Using the unnamed code with PBEsol, we search for the biaxial strain in the (0001) plane at which the density of AlIn3As3N (P3m1) equals 5.382 g/cm³ to within 0.020 g/cm³. For this question, results are available only for -1.2, 0, +1.2 and +2.4 %.

At 0 %, the first calculation yields 5.420 g/cm³. We know that stretching a crystal usually lowers its density. With the current value too high, this points to +1.2 % as the next setting, and the run there gives 5.330 g/cm³. At this point the search stops. The results for 0 % and +1.2 %, two adjacent settings, enclose the target of 5.382 g/cm³, but neither is within the tolerance, and no setting lies between them. Of the two, 0 % comes closest with 5.420 g/cm³. Interpolating linearly, one would expect the target near +0.5 %.